The aim is to find, among 11 crystals that contain arsenic, one with a minimum direct gap of 1.044 eV, within 0.050 eV. Candidates are calculated one by one with r2SCAN in the unnamed plane-wave code.

Each candidate's mean nearest-neighbour distance is already known from earlier calculations, as listed below.

| candidate | structure | mean nearest-neighbour distance (Å) |
|---|---|---|
| MgInAsSe | R3m | 2.608 |
| Al6Sb3As2P | P31m | 2.485 |
| As2Se3 | Pnma | 2.418 |
| Al2In3As5 | I-4m2 | 2.554 |
| Sc4AlGaAs6 | P3m1 | 2.552 |
| RbKAs2F12 | P-1 | 1.887 |
| AlGaIn2Sb3As | Cm | 2.608 |
| In4AsP3 | P3m1 | 2.571 |
| CaSiAs2 | I-42d | 2.494 |
| In3AsP2 | P3m1 | 2.571 |
| AlBAs2 | R3m | 2.184 |

The choice is guided by earlier results for crystals that contain arsenic: where the mean nearest-neighbour distance is larger, the minimum direct gap is mostly smaller. The search starts with RbKAs2F12, which gives 6.579 eV. The result exceeds the target, so a crystal with a larger mean nearest-neighbour distance follows. MgInAsSe, with 2.608 Å, gives 1.030 eV. This crystal meets the target of 1.044 eV, and the search ends after two runs.